The goal is a minimum optical phonon frequency of 152.2 cm⁻¹ for Ti3InN (Pm-3m), within 0.6 cm⁻¹. We vary the strain along [110] under uniaxial stress and calculate each setting with SevenNet-0+D3(BJ) in SevenNet. We can run the calculations only at 0, +0.75, +1.5 and +2.25 %.

Starting at 0 %, we obtain 154.1 cm⁻¹. Our first run sits at an extreme setting, and its value comes out too high. Only settings on one side remain, so we try +1.5 % next, which gives 148.1 cm⁻¹.

Fitting a straight line to the last two runs puts the target near +0.48 %. We take +0.75 %, the closest setting, which yields 151.1 cm⁻¹. No setting reaches 152.2 cm⁻¹ within the tolerance. The target lies between the results for 0 % and +0.75 %, but neither comes close enough. The closest is +0.75 %, with 151.1 cm⁻¹. A straight line between the two results reaches 152.2 cm⁻¹ at about +0.48 %.

For reference, the next table shows each run from this page in the order in which it was made.

| strain (%) | min. optical phonon at Γ (cm⁻¹) |
|---|---|
| 0 | 154.1 |
| 1.5 | 148.1 |
| 0.75 | 151.1 |